Looking for an effective hole mass of 2.814 mₑ within 0.090 mₑ among 12 crystals of three elements, calculating one candidate at a time with rSCAN in Quantum ESPRESSO 7.5. The structures used here were relaxed with r2SCAN first.

The table below gives the band gap of each candidate, taken from earlier calculations.

```json
[
  {"candidate": "BaSrO4", "structure": "P4/mmm", "band gap (eV)": 3.01},
  {"candidate": "ScBN2", "structure": "P3m1", "band gap (eV)": 1.67},
  {"candidate": "ZrCdN2", "structure": "P3m1", "band gap (eV)": 1.54},
  {"candidate": "TiSi2O6", "structure": "C2", "band gap (eV)": 4.91},
  {"candidate": "NaLiS2", "structure": "P6_3/mmc", "band gap (eV)": 1.59},
  {"candidate": "BaAu2O2", "structure": "I4_1/amd", "band gap (eV)": 1.96},
  {"candidate": "SrCaO2", "structure": "R-3m", "band gap (eV)": 3.93},
  {"candidate": "Zr3HfS8", "structure": "Amm2", "band gap (eV)": 1.15},
  {"candidate": "AlBN2", "structure": "P3m1", "band gap (eV)": 4.24},
  {"candidate": "B2PN", "structure": "P3m1", "band gap (eV)": 0.74},
  {"candidate": "YAl3N4", "structure": "Pm-3m", "band gap (eV)": 2.08},
  {"candidate": "CaZn3O4", "structure": "Amm2", "band gap (eV)": 1.66}
]
```

Earlier results for crystals of three elements show that those with a larger band gap mostly have a larger effective hole mass, which helps pick the next candidate.

Starting with NaLiS2: 0.965 mₑ. Below target. Next is AlBN2, with a larger band gap (4.24 eV). Result: 0.846 mₑ. That went the wrong way for AlBN2. Band gap clearly isn't the whole story, but the search goes on. Since the last result fell short of the target, TiSi2O6 was tried next, as its band gap of 4.91 eV was larger. It gave 2.817 mₑ. So this crystal is the one the search was after. Done after three runs.